Which of 13 crystals that contain aluminium has an elastic constant C11 of 101.37 GPa, within 10.00 GPa? We calculate the elastic constant C11 for one candidate at a time with rev-vdW-DF2 in CP2K 2026.2. From earlier calculations, the volume per atom of every candidate is already known:

| candidate | volume per atom (Å³) |
|---|---|
| AlInTe2 (P-6m2) | 34.469 |
| TiAlC2 (P4/mmm) | 9.999 |
| Li2AlAg (F-43m) | 15.629 |
| Al5As3P2 (R3m) | 22.363 |
| LuAl2 (cubic Laves) | 19.027 |
| AlIr (CsCl type) | 13.627 |
| AlAs (zinc blende) | 23.492 |
| BaAl2Te4 (I422) | 35.685 |
| Al2TeSe (R3m) | 28.443 |
| SrAl2Te4 (I422) | 33.364 |
| BaAl2 (cubic Laves) | 25.997 |
| YAl2 (cubic Laves) | 20.262 |
| Al2SeS (P-6m2) | 23.487 |

The choice follows a trend in earlier results for crystals that contain aluminium: where the volume per atom is larger, the elastic constant C11 is mostly lower.

We start with YAl2, which gives 173.06 GPa.

Since the value is too high, the next choice is BaAl2, with a larger volume per atom of 25.997 Å³. The calculation returns 82.05 GPa.

A linear estimate from the last two results points to a volume per atom near 24.780 Å³. The closest remaining candidate is AlAs, at 23.492 Å³, and it yields 104.32 GPa.

The search therefore ends with this crystal as the one sought.